## Dependence of the density of NbAl3 (I4/mmm) on the strain along [001] under uniaxial stress

For NbAl3 (I4/mmm), the strain along [001] under uniaxial stress is varied until the calculated density equals 4.512 g/cm³ within 0.008 g/cm³. All runs use PBEsol in Quantum ESPRESSO. Calculations are available only at the settings 0, +1.2, +2.4 and +3.6 %.

At 0 %, the first calculation yields 4.618 g/cm³. It is established that stretching a crystal usually lowers its density. Since the value so far is too high, the search moved to +2.4 %, where the calculation gave 4.536 g/cm³. A linear estimate from the last two results places the target near +3.1 %. The closest setting that can be used is +3.6 %, and it yields 4.495 g/cm³. No available setting meets the tolerance. The settings +2.4 % and +3.6 % are neighbours, and the target of 4.512 g/cm³ lies between their results, but neither result is close enough. The closer of the two is +3.6 %, with 4.495 g/cm³. A straight line between the two results reaches the target at about +3.1 %.

All of the runs described so far are collected in the following table in the order in which they were made.

<table>
<tr><th>strain (%)</th><th>density (g/cm³)</th></tr>
<tr><td>0</td><td>4.618</td></tr>
<tr><td>2.4</td><td>4.536</td></tr>
<tr><td>3.6</td><td>4.495</td></tr>
</table>